**Finding the pressure that gives CaSn2PbO6 (Amm2) a chosen density**

We want the pressure at which CaSn2PbO6 (Amm2) has a density of 7.25 g/cm³, give or take 0.02 g/cm³, and find it with SevenNet-l3i5 in SevenNet 0.13.0. Any answer must be taken from the settings that can actually be run, which are 0, 2, 4 and 8 GPa.

Starting at 8 GPa, the result is 7.45 g/cm³. The value so far is too high. Since pressure raises the density, the next run moves to 4 GPa, which gives 7.26 g/cm³. This meets the target of 7.25 g/cm³ within the tolerance, so no further runs are needed.